Locating a required effective electron mass among crystals of space group Pmm2 that contain oxygen

Among 10 crystals of space group Pmm2 that contain oxygen, we seek an effective electron mass of 0.904 mₑ, within 0.030 mₑ. Each trial is one LAK calculation in VASP 6.6.1.

From earlier calculations, the candidates have the following values of band gap.

| candidate | band gap (eV) |
|---|---|
| KScZr2O6 | 4.1 |
| KScSn2O6 | 2.5 |
| KScHf2O6 | 4.2 |
| MgZn3O4 | 1.9 |
| ZrHfPb2O6 | 2.8 |
| BaHf2PbO6 | 4.1 |
| ZrHfGe2O6 | 1.8 |
| BaSn2PbO6 | 1.9 |
| CaHf2PbO6 | 3.9 |
| Ba2ScTaO6 | 2.1 |

Earlier results for crystals of space group Pmm2 that contain oxygen show that a larger band gap mostly goes with a larger effective electron mass. This guides the choice.

We start with MgZn3O4: 0.258 mₑ. The result is below the target, so we move to a larger band gap and take KScHf2O6, at 4.2 eV. Result: 0.911 mₑ. This is the one looked for. It agrees with 0.904 mₑ within the tolerance.